It is to be found which of 11 films that contain tellurium reaches a net spin moment per atom of 2.060 μB to within 0.070 μB. For this, PBE calculations in GPAW are run on one candidate at a time.

The following table lists the mean nearest-neighbour distance of the candidates, taken from earlier calculations.

```
candidate       crystal structure                    film  mean nearest-neighbour distance (Å)
CrTe(10-10)             NiAs type                  14.3 Å                                2.830
CrGeTe2(001)                 Pnnm                   8.2 Å                                2.755
MnTe(11-20)             NiAs type                   8.4 Å                                2.759
Ce2TeO2(101)               I4/mmm                   3.9 Å                                2.397
MnCdTe2(100)               Pmn2_1                   9.2 Å                                2.720
Mn3P2Te(001)                    –  9 Å, Te at the surface                                2.340
Fe2TeSe(11-20)              P-6m2                   6.0 Å                                2.350
LaCeTeO2(100)                I4mm                   4.1 Å                                2.436
CrFeTe2(010)                 Imm2                  11.4 Å                                2.612
MnCrTe2(11-20)                R3m                   6.6 Å                                2.656
MnFeTe2(10-10)              P-3m1                   7.2 Å                                2.569
```

For films that contain tellurium, it is known from earlier results that a larger mean nearest-neighbour distance mostly goes with a larger net spin moment per atom. Candidates are chosen with this in mind. A first calculation was made for LaCeTeO2(100), giving 0.200 μB. The value is too low. The search moves to a larger mean nearest-neighbour distance. For MnTe(11-20), with 2.759 Å, the result is 2.100 μB. The result matches the target, 2.060 μB, and this crystal is accepted. The search is completed after two runs.